## Screening crystals of space group Cm for a target shear modulus

Among 13 crystals of space group Cm, one with a shear modulus of 28.37 GPa, within 5.00 GPa, is sought. Each candidate gets its own PET-OMAD-S calculation in UPET 0.3.1. Each candidate and its volume per atom, computed earlier:

| candidate | volume per atom (Å³) |
|---|---|
| Zn3CdO4 | 12.80 |
| WMo2N3 | 9.85 |
| Ta2SbPS2 | 18.64 |
| Pt2Sn2SeS7 | 22.17 |
| Al5As3P2 | 21.86 |
| Hf2Ti3VN6 | 9.96 |
| MgZnO2 | 11.86 |
| Sc3Ga2InN6 | 10.90 |
| Cd6TeSe3S2 | 27.84 |
| ScAl2In3N6 | 13.50 |
| Mg2TeS | 27.42 |
| InTlN2 | 16.44 |
| Zn2Cd3Se2S3 | 23.58 |

In crystals of space group Cm, volume per atom is a useful guide, since earlier results mostly pair a larger volume per atom with a lower shear modulus. A first calculation for ScAl2In3N6 gives 60.95 GPa. Since the value is too high, InTlN2 is tried next for its larger volume per atom of 16.44 Å³. It gives 42.76 GPa. A linear estimate from the last two results points to a volume per atom near 18.77 Å³. The closest remaining candidate is Ta2SbPS2, at 18.64 Å³, which gives 52.91 GPa. Ta2SbPS2 breaks the rule of thumb: its result lies further from the target. The volume per atom does not settle everything, and the search continues. Since the value is too high, Al5As3P2 is tried next for its larger volume per atom of 21.86 Å³. It gives 37.92 GPa. A straight line through the last two results puts the target at a volume per atom of about 23.91 Å³. Of those left, Zn2Cd3Se2S3 comes nearest (23.58 Å³) and gives 21.05 GPa. Following a straight line through the last two results, a volume per atom of about 22.83 Å³ should fit. Pt2Sn2SeS7, with 22.17 Å³, is the nearest remaining and gives 25.59 GPa. Close enough to 28.37 GPa, so this crystal is the one looked for.